Finding the strain along [111] under uniaxial stress that gives Al2Au (antifluorite) the wanted uniaxial stress

At which strain along [111] under uniaxial stress does Al2Au (antifluorite) have a uniaxial stress of 1.44 GPa? We accept a deviation of 0.20 GPa. The calculations use r2SCAN in the unnamed code. The available settings are -1, -0.5, +0.5 and +1 %. No other values can be used.

The search starts at +0.5 %, with a result of 0.75 GPa. The value so far is too low. Since more stretching needs more tensile stress, we move to +1 %. It gives 1.48 GPa. The result is within the tolerance. The search is done.